This search covers 9 crystals that contain gallium and targets a band gap of 1.3 eV within 0.1 eV. The band gap is calculated for each candidate in turn, with TPSS in VASP 6.6.1. We used structures previously relaxed at the PBE level.

For all candidates, the mean atomic mass is known in advance:

```
candidate   structure  mean atomic mass (u)
GaInO3            R-3                 46.51
AlGaIn2P4         R3m                 56.28
ScAl2GaO6          R3                 26.46
Ga3Co        P4_2/mnm                 67.03
GaAuTe2          P3m1                130.47
LaGa2BO6          R32                 38.52
Ga4Sb3As        P-43m                 89.89
GaIn2SbAs2       Imm2                 95.16
AlGaIn2N4          Cm                 47.80
```

Since earlier results for crystals that contain gallium mostly pair a higher mean atomic mass with a smaller band gap, we choose candidates accordingly.

The first candidate is Ga3Co, with a band gap of 0.0 eV.

The result is below the target. Next is LaGa2BO6, with a lower mean atomic mass of 38.52 u, giving 1.3 eV.

With this result the crystal meets the target of 1.3 eV, and we stop after two runs.